# Finding a crystal with a set maximum zone-centre phonon frequency without LO shift among crystals of three elements

For 9 crystals of three elements, GFN1-xTB calculations in tblite 0.8.0 determine the maximum zone-centre phonon frequency without LO shift one crystal at a time until one matches 485.4 cm⁻¹ within 30.0 cm⁻¹. From earlier calculations, the volume per atom of every candidate is known:

| candidate | volume per atom (Å³) |
|---|---|
| Ag5AuCl6 (R3) | 27.724 |
| B2AsN (R3m) | 9.725 |
| ScTi3C4 (Cmmm) | 10.026 |
| NaAg3Cl4 (P-43m) | 26.834 |
| SiGe8Sn (Cm) | 24.720 |
| Ti4VC5 (R-3m) | 9.426 |
| Si3Ge5Sn2 (C2) | 24.703 |
| In2AsP (I-42d) | 27.244 |
| B6PN5 (R3) | 6.879 |

For crystals of three elements, earlier results link a larger volume per atom to a lower maximum zone-centre phonon frequency without LO shift in most cases, and the choice of the next candidate follows this trend. We start with Ag5AuCl6, whose maximum zone-centre phonon frequency without LO shift comes out as 229.9 cm⁻¹. To raise the value, the next candidate is Si3Ge5Sn2, with a smaller volume per atom of 24.703 Å³. It gives 350.4 cm⁻¹. That is too low, so the next candidate has a smaller volume per atom: B2AsN, at 9.725 Å³. It gives 934.3 cm⁻¹. Since the value is too high, we move to a larger volume per atom and calculate ScTi3C4 (10.026 Å³), which yields 596.4 cm⁻¹. The search ends without a match. The results so far and the rule that guides the search indicate that the wanted crystal should have a volume per atom between 10.026 Å³ and 24.703 Å³, but no untried candidate falls in that range. The closest result is that of ScTi3C4, at 596.4 cm⁻¹.